To establish the biaxial strain in the (001) plane that gives GaP (zinc blende) a strain normal to the plane of 1.4 %, within 0.2 %, a series of PBE+D3(BJ) calculations is run in SIESTA. Calculations are available only at -2.4, -1.2, +1.2 and +2.4 %.

Starting at +1.2 %, the calculation gives -1.0 %. The value obtained so far is too low. Since a crystal that is stretched in a plane usually gets thinner across it, the next setting is -2.4 %, which gives 2.1 %. A linear estimate from the last two runs places the target at about -1.6 %. The run is made at -1.2 %, the nearest available setting, and gives 1.0 %. The search ends without a setting that satisfies the tolerance. Settings -2.4 % and -1.2 % are neighbours, and the target of 1.4 % lies between their results. Of these, -1.2 % comes closest, at 1.0 %. Interpolating linearly, the target would be reached near -1.6 %.